A series of PBE calculations in VASP was undertaken to establish the biaxial strain in the (001) plane at which the mean nearest-neighbour distance of HfTiO4 (P2_12_12) lies within 0.0010 Å of 1.9619 Å. Only the settings -3, -2, -1 and 0 % are open to calculation in the present work.

The initial run was made at 0 % and produced 1.9649 Å.

It is established that stretching a crystal usually moves its atoms apart. Given that the value so far is too high, the next setting to examine is −2 %, and its result is 1.9510 Å.

Since the target falls between the values obtained at −2 % and 0 %, an intermediate setting, −1 %, was chosen next. The result was 1.9576 Å.

The available settings do not permit a result within the tolerance. The results for −1 % and 0 %, which are adjacent, bracket the target of 1.9619 Å without either falling inside the tolerance. The setting 0 % comes nearest, with 1.9649 Å, and linear interpolation gives an estimate of about −0.4 % for the target.